Among 10 crystals of three elements, which one has a band gap of 0.886 eV, within 0.100 eV? We calculate the band gap one candidate at a time with PBE in VASP. Here is the formation energy for each candidate, taken from earlier calculations:

| candidate | formation energy (eV/atom) |
|---|---|
| Si3GeC (R3m) | 0.367 |
| ZrGe3O8 (Pmmm) | -1.982 |
| Hf3SiO8 (R-3) | -3.128 |
| Ge3Sn5C2 (Cm) | 0.541 |
| ZrTiSi2 (P-6m2) | -0.666 |
| TlAgTe (Pnma) | -0.216 |
| Li3PTe4 (I-42m) | -0.476 |
| Ga2CO (P3m1) | -0.465 |
| Pb5Te4S (I4/mmm) | -0.407 |
| Na5AgF6 (P2/m) | -2.424 |

So, going by earlier results for crystals of three elements, a higher formation energy mostly means a smaller band gap, and that is how the candidate is chosen.

Our first pick is Ge3Sn5C2. It comes out at 0.000 eV. We're below the target, so we pick Pb5Te4S, whose formation energy of -0.407 eV/atom is lower. That gives 0.489 eV. Since that is too low, ZrTiSi2, with a lower formation energy of -0.666 eV/atom, is next. Result: 0.000 eV. That went the wrong way: ZrTiSi2 takes us further from the target, which shows the formation energy alone doesn't decide it. We keep going. We're below the target, so we pick Na5AgF6, whose formation energy of -2.424 eV/atom is lower. That gives 2.452 eV. The result is too high, so a crystal with a higher formation energy comes next: ZrGe3O8, with a formation energy of -1.982 eV/atom. It gives 0.915 eV. So this is the crystal we were looking for.